For GaN (wurtzite), which strain along [0001] under uniaxial stress gives a mean nearest-neighbour distance of 1.9482 Å, within 0.0007 Å? Each run is a Tersoff calculation in LAMMPS 22 Jul 2025. The calculations can be done at -2, -1, 0, +1 and +2 % and at no other setting.

The first run is at +2 %. It gives 1.9516 Å. Because stretching a crystal usually moves its atoms apart and the current value is too high, the next setting to try is 0 %. This yields 1.9479 Å. The target was 1.9482 Å. This result is within the tolerance, so the search ends.